The study seeks the thickness of a hydrogen-capped film with (10-10) faces at which GeC (wurtzite) has a band gap of 2.9 eV, within 0.1 eV. We run PBEsol in Quantum ESPRESSO 7.5 to find it. Runs are available at 5.6, 8.4, 11.2 and 14 Å and at no other setting.

A first calculation at 14 Å gives 2.4 eV. With the first run at an end setting already too low, the search continues in the one direction left open. It tries 11.2 Å and obtains 2.5 eV.

The step helps but not enough. A run further on, at 8.4 Å, returns 2.6 eV. The change points the right way but falls short. We go on to 5.6 Å and obtain 2.9 eV. The result lies within the tolerance, which ends the search after four runs.